# Adjusting the biaxial strain in the (110) plane to reach a target density in TiTaNbCo9 (P4mm)

For TiTaNbCo9 (P4mm), a density of 9.623 g/cm³ is wanted, with a tolerance of 0.030 g/cm³. The biaxial strain in the (110) plane is changed from run to run, and the density is calculated each time with MACE-MPA-0 in MACE 0.3.16. Calculations can be run only at the following settings: -1.5, 0, +1.5 and +3 %.

The search is started at 0 %, where 9.810 g/cm³ is obtained. So far the result is too high. It is known that stretching a crystal usually lowers its density. Accordingly, +3 % is tried next, and 9.432 g/cm³ is obtained.

By a linear estimate through the last two points, about +1.5 % would be needed. The run is therefore made at +1.5 %, the nearest available setting, and gives 9.620 g/cm³. The target is therefore met within the tolerance, and the search ends here after three runs.